Finding a target maximum zone-centre phonon frequency without LO shift among crystals of space group P-31m

A maximum zone-centre phonon frequency without LO shift of 226.7 cm⁻¹, within 20.0 cm⁻¹, is looked for among 10 crystals of space group P-31m. Candidates are calculated singly with PET-OMat-S in UPET.

The table below gives the known mean atomic mass of every candidate.

```
candidate,mean atomic mass (u)
TiW5N6,88
SrSb2O6,47
Ni2Cu7,62
PbAs2O6,50
Zr10Ge7,84
CaRh2O6,38
CaIr2O6,58
Zr10Pb7,139
PtAs2O6,49
PdAs2O6,39
```

Among crystals of space group P-31m, a higher mean atomic mass has mostly been found together with a lower maximum zone-centre phonon frequency without LO shift in earlier results. The choice of the next candidate was guided by this.

The first candidate is PbAs2O6, for which 696.5 cm⁻¹ is obtained. With the result above the target, Zr10Pb7 is calculated next, as its mean atomic mass of 139 u is higher. This yields 213.1 cm⁻¹. The target of 226.7 cm⁻¹ is met within the tolerance, so this crystal is the one that was looked for.